Search for the biaxial strain in the (001) plane that gives Cs2AgBiBr6 (Fm-3m) a target band gap

The question is at which biaxial strain in the (001) plane the band gap of Cs2AgBiBr6 (Fm-3m) reaches 0.98 eV, within 0.01 eV. Calculations with PBEsol in Quantum ESPRESSO answer it. Only the settings -2.4, -1.6, -0.8 and 0 % are available for runs.

The first run is made at -2.4 %. It gives 0.92 eV. Run 1 used the outermost setting. The value was below the target. Settings past this end do not exist. The search therefore continues inward with -0.8 %. This run gives 1.04 eV. A linear estimate from the last two runs gives about -1.60 %. The closest setting available is -1.6 %. The run there gives 0.99 eV. This matches the target of 0.98 eV closely enough. The search ends.